For MgCuPCl (Pmm2) we search for the pressure that gives a lattice parameter c of 5.99 Å within 0.01 Å. Each run is a PBE calculation in GPAW. The setup allows runs at 0, 1.5, 3 and 6 GPa and at nothing in between.

The first run, at 1.5 GPa, gives 6.04 Å.

Our last value was too high, and since pressure usually shortens the lattice parameters, we know where to look next. The run at 3 GPa gives 5.99 Å. That is within the tolerance, so the search ends here.